We want the biaxial strain in the (110) plane at which the maximum zone-centre phonon frequency without LO shift of RbCdF3 (cubic perovskite) comes to 402.5 cm⁻¹, give or take 3.0 cm⁻¹. Calculations with PBE in VASP should tell us. For this study, runs are limited to -2.25, -1.5, -0.75 and 0 %, with nothing in between.

The first run, at 0 %, gives 382.4 cm⁻¹. Run one was already at the end of the range, and the value was too low. That leaves one direction to go, so the next run used -1.5 %. Result: 422.0 cm⁻¹. The straight line through the two most recent runs hits the target around -0.76 %. At -0.75 %, the nearest available setting, we get 401.8 cm⁻¹. Good enough: it is inside the tolerance band around 402.5 cm⁻¹, so no further runs are needed.